The target is a film height of 4.031 Å for Sb2Te2O (single layer), to within 0.010 Å. Runs with PET-MAD-S 1.6+D3(BJ) in UPET at different values of the biaxial strain in its plane are used to locate it. We were able to run the calculations at -1.5, -0.75, 0, +0.75 and +1.5 %, and at no other settings.

At 0 %, the starting point, the result is 4.093 Å. The first value is too high. A run at +0.75 % is needed to establish the direction, and it gives 4.035 Å. The result is close enough to the target of 4.031 Å, and the search stops after two runs.